This section searches for the biaxial strain in the (001) plane that brings the minimum optical phonon frequency of NbAl2Ni (I-4m2) to 121.0 cm⁻¹, to within 2.0 cm⁻¹, using PBE calculations in CP2K 2026.2. Calculations can be run only at the settings -1.5, 0, +1.5 and +3 %, so the answer has to be taken from among these values.

The result of the first run, at 0 %, is 131.1 cm⁻¹. The value is above the target, and a single run does not show which way to go. A second run at +1.5 % gives 125.8 cm⁻¹. Drawing a straight line through the two latest points puts the target at roughly +2.9 %. At +3 %, the nearest available setting, the result is 117.7 cm⁻¹. The target of 121.0 cm⁻¹ falls between the results for +1.5 % and +3 %, which are adjacent settings, and neither result is close enough. Of the two, +3 % comes nearest with 117.7 cm⁻¹. Interpolating linearly, the target would be met at roughly +2.4 %.